We seek the biaxial strain in the (001) plane that brings the mean nearest-neighbour distance of LiZnP (half-Heusler) to 2.5196 Å, within 0.0020 Å, using PBE calculations in SIESTA. Runs can be made only at -2, -1, 0, +1 and +2 %.

The first run is at +1 % and gives 2.5075 Å. The value so far is too low. Since stretching a crystal usually moves its atoms apart, the next setting is +2 %, on the side this indicates. It gives 2.5198 Å.

This is within the tolerance, and the search ends. Interpolation between the runs places exactly 2.5196 Å at about +1.98 %.